For Si3N4 (P6_3/m), the pressure that brings the minimum direct gap to 4.28 eV within 0.01 eV was sought through calculations with WC in SIESTA. Results can be obtained at 0, 2, 4 and 8 GPa, and at no other settings.

The first run, at 0 GPa, gave 4.25 eV. Since the first run, at the outermost setting, gave too low a value, only one direction was left open. Accordingly, 2 GPa was examined next, and 4.28 eV was obtained. The value agrees with the target of 4.28 eV within the tolerance, and the search was therefore stopped after two runs.